At which strain along [001] under uniaxial stress does the band gap of BaTi2PbO6 (Amm2) reach 2.33 eV, within 0.01 eV? This was determined by PBEsol calculations in VASP. Calculations are available only at -1.6, -0.8, 0, +0.8 and +1.6 %.

The value obtained at 0 %, the starting point, is 2.24 eV. The result lies too low, and one run alone does not indicate the direction of change. A second calculation at +1.6 % yields 2.33 eV. This result is close enough to the target, within the stated tolerance, and the search ends at this point.